This search goes through 9 crystals of space group P31m that contain germanium to find one with a band gap of 0.477 eV within 0.070 eV. The calculations use PBE in GPAW, one crystal at a time. The table below gives the mean nearest-neighbour distance of the candidates, as obtained in earlier calculations.

| candidate | mean nearest-neighbour distance (Å) |
|---|---|
| Si5Ge | 2.37 |
| Si3GePb2C6 | 1.97 |
| Si6GeC5 | 1.95 |
| Si5GeC6 | 1.90 |
| Si9GeSn2 | 2.42 |
| Si3Ge2PbC6 | 1.95 |
| Si2GePb3C6 | 2.00 |
| PdSiGe | 2.50 |
| SiGe6Sn5 | 2.58 |

Earlier results for crystals of space group P31m that contain germanium show that those with a larger mean nearest-neighbour distance mostly have a smaller band gap. This guides the choice of the next candidate.

A first calculation, for Si3Ge2PbC6, yields 1.722 eV. This is too high, so a crystal with a larger mean nearest-neighbour distance is next: Si5Ge, whose mean nearest-neighbour distance is 2.37 Å. It gives 0.438 eV. The search is complete after two runs, with this crystal as the result.